The task is to find which of 10 crystals of space group R32 has a minimum direct gap of 6.196 eV, within 0.200 eV. The minimum direct gap is calculated for one candidate at a time, with HSE06 in VASP. The structures used here come from an earlier relaxation with PBE. For every candidate, the mean atomic mass is already known. It is given in the table below.

| candidate | mean atomic mass (u) |
|---|---|
| LaGa3B4O12 | 29.17 |
| HfAl2PbO6 | 53.56 |
| LaYAl2O6 | 37.78 |
| YGa3B4O12 | 26.67 |
| SiPbO3 | 56.66 |
| CeIn2PbO6 | 67.30 |
| LaYSc2O6 | 41.37 |
| CsBe2BO3F2 | 27.53 |
| ScGa3B4O12 | 24.47 |
| BaSc2TiO6 | 37.11 |

Within crystals of space group R32, the minimum direct gap is mostly smaller where the mean atomic mass is higher. This rule from earlier results directs the search.

The search starts with YGa3B4O12. The result is 6.614 eV.

The target is lower than this. A higher mean atomic mass is needed. LaGa3B4O12, with 29.17 u, yields 6.299 eV.

The result matches the target of 6.196 eV within the tolerance. The search ends with this crystal.